### Matching a target electron affinity within a set of films that contain aluminium

Target: an electron affinity of 3.93 eV, within 0.10 eV, among 14 films that contain aluminium. Each candidate is calculated in turn with PBE in CP2K. Relaxation of the structures was done earlier, with r2SCAN, a different method.

The candidates and their band gap, taken from earlier calculations:

```
candidate,crystal structure,film,band gap (eV)
Al2BAsP2(100),Imm2,5.5 Å,0.245
Sc2AlN3(001),C2/m,5.9 Å,1.784
NbAlO4(010),Pbcn,11.3 Å,2.729
AlGa2InSb4(11-20),R3m,8.8 Å,0.760
AlGaIn3Sb5(11-20),R3m,6.8 Å,0.222
Al7Sb2As5(110),–,"14 Å, Sb at the surface",0.390
AlP(10-10),wurtzite,16.7 Å,1.892
Al2O3(11-20),R3m,7.5 Å,3.292
ScAlIn2N4(010),Cm,3.4 Å,1.762
AlIn2As3(100),I-4m2,4.2 Å,1.616
AlAs(110),–,"14 Å, As at the surface",0.896
AlIn2SbAs2(11-20),P3m1,8.6 Å,0.989
Y2ScAlO6(11-20),P-6m2,3.5 Å,3.556
Al4GaAs5(010),Cm,6.0 Å,0.388
```

The choice was guided by earlier results for films that contain aluminium: where the band gap is larger, the electron affinity is mostly smaller. First candidate: AlAs(110). Result: 4.42 eV. The result is too high, so a crystal with a larger band gap is taken next: AlIn2As3(100), with 1.616 eV. It gives 3.61 eV. Linear estimate: a band gap of about 1.332 eV. Nearest remaining candidate: AlIn2SbAs2(11-20), at 0.989 eV. Result: 3.86 eV. The target of 3.93 eV is met by this crystal. The search is complete after three runs.